A search over crystals of three elements for a chosen value of effective hole mass

Among 14 crystals of three elements, we look for one with an effective hole mass of 0.312 mₑ, within 0.070 mₑ. The effective hole mass is calculated with PBEsol in VASP 6.6.1 for one candidate after another.

The minimum direct gap of each candidate is known from earlier calculations and is listed below.

| candidate | structure | minimum direct gap (eV) |
|---|---|---|
| Cs3Bi7Se12 | Cm | 0.55 |
| Sc2B3N5 | R3m | 2.05 |
| Au3AsS3 | R3c | 1.46 |
| Li3PO4 | I4/mmm | 3.41 |
| Sr2SnO4 | I4/mmm | 3.19 |
| ZrGeO4 | Pmmm | 1.02 |
| Mg2HgTe3 | I-4m2 | 1.02 |
| HfSi3O8 | P3 | 5.09 |
| NbAlO4 | I-4m2 | 1.86 |
| LiCuS | half-Heusler | 0.97 |
| Li2CuSb | F-43m | 1.04 |
| MgZnS2 | R3m | 2.37 |
| Ca2MgS3 | P-3m1 | 3.21 |
| Hf5SiN8 | F-43m | 1.10 |

Earlier results for crystals of three elements show that those with a larger minimum direct gap mostly have a larger effective hole mass. We use this to guide the choice. The first candidate is Au3AsS3, and its effective hole mass comes out as 0.752 mₑ. Too high, then, and so the next candidate should have a smaller minimum direct gap. We take Cs3Bi7Se12 (0.55 eV) and find 0.320 mₑ. That is close enough to the target of 0.312 mₑ, so this crystal is our answer.